Search for a target density among crystals that contain titanium

The question was which of 10 crystals that contain titanium had a density of 6.929 g/cm³, within 0.100 g/cm³. I calculated the density for one candidate at a time with PET-OMAD-S in UPET. Here is the mean atomic mass for each candidate, which was known beforehand.

| candidate | mean atomic mass (u) |
|---|---|
| ZrTiGe2 (Amm2) | 71 |
| Ti2TaNbSi8 (Amm2) | 50 |
| Ti2CN (P4/mmm) | 30 |
| TiWSi4 (Amm2) | 57 |
| ZrHfTi3W3Si8 (Pmm2) | 74 |
| TiWSn4 (Fdd2) | 118 |
| Ti2NbCN2 (P3m1) | 38 |
| Hf2TiTaSi4 (Pmmm) | 87 |
| TiZnRh2 (P4/mmm) | 80 |
| Ti4Sb2AsP (P2/m) | 68 |

In earlier results for crystals that contain titanium, the density was mostly higher when the mean atomic mass was higher, which I used to pick the next candidate. First I calculated Ti2NbCN2. Its density was 6.388 g/cm³. That was too low, so I took a crystal with a higher mean atomic mass next: TiWSi4, with a mean atomic mass of 57 u. It gave 6.907 g/cm³. That was within the tolerance of the target, so this crystal was the one I was looking for.